Task: find the share of Zr replaced by W at which the volume per atom of ZrO2 (P2_1/c) reached 11.13 Å³, within 0.07 Å³. Calculations were run with PBEsol in VASP. Runs were possible only at 0, 25, 50, 75 and 100 %.

Run 1 was made at 50 % and gave 10.94 Å³.

Since the value was too low and one run gave no direction, the next run was placed at 25 %. Result: 11.30 Å³. Neither 25 % nor 50 % gave a result within the tolerance, although the target of 11.13 Å³ fell between them and no setting lay between the two. The nearest result was 11.30 Å³, from 25 %. Interpolating linearly between them gave an estimate of about 37 %.